Finding a crystal with a chosen density among crystals of space group Pmm2

The task is to find, among 12 crystals of space group Pmm2, a crystal with a density of 7.07 g/cm³ to within 0.30 g/cm³. Each candidate is calculated in turn with PBEsol in CP2K 2026.2. For each candidate, the mean atomic mass is already available, as shown in the following table.

| candidate | mean atomic mass (u) |
|---|---|
| PtRhMo2 | 122.5 |
| HfTa2MoC4 | 85.5 |
| HfWO5 | 63.2 |
| Al4NiCuRhRu | 54.3 |
| ScInN2 | 46.9 |
| NiCu5Sn2 | 76.7 |
| Ge3SnTeSe2S | 81.8 |
| BaTi2PbO6 | 53.6 |
| Li3ZnPt3Ge | 93.0 |
| Ru2AsTe | 101.2 |
| Ba2ZrTiO6 | 51.0 |
| AlInSbAs | 84.6 |

Among crystals of space group Pmm2, a higher mean atomic mass has mostly gone with a higher density in earlier results, which helped direct the search.

For the first candidate, Li3ZnPt3Ge, the calculation gives 11.01 g/cm³. This is too high, so a crystal with a lower mean atomic mass comes next: HfWO5, whose mean atomic mass is 63.2 u. It gives 7.57 g/cm³. A straight line through the last two results puts the target at a mean atomic mass of about 58.9 u. Of the remaining candidates, Al4NiCuRhRu comes closest (54.3 u), and it gives 6.98 g/cm³. This is the crystal that was sought, and the search ends here.